**Matching a target density within a set of crystals of two elements**

We searched 11 crystals of two elements for a density of 11.1 g/cm³ (within 0.2 g/cm³). The density of each candidate was computed in turn with PBEsol+D3 in VASP.

We start from the mean atomic mass, known in advance for all candidates:

```
candidate	mean atomic mass (u)
PtS2 (CdI2 type)	86.4
CaNi2 (cubic Laves)	52.5
AlRh (CsCl type)	64.9
Ni2Si (P6_3/mmc)	48.5
ZnS (P6_3mc)	48.7
Li2Se (antifluorite)	31.0
InPd (CsCl type)	110.6
CaO (I4_1md)	28.0
NiSb (NiAs type)	90.2
SiC (P6_3mc)	20.0
Cu2O (Pn-3m)	47.7
```

In earlier results for crystals of two elements, candidates with a higher mean atomic mass mostly also had a higher density, so we let the mean atomic mass steer the search. Calculating CaO first, we find a density of 3.5 g/cm³. Since the value is too low, the next candidate should have a higher mean atomic mass. We chose NiSb, with 90.2 u, and found 9.2 g/cm³. The value lies below the target, so we move to InPd, whose higher mean atomic mass of 110.6 u should help. It gives 11.0 g/cm³. The result falls within the tolerance, so this is the crystal the search was after.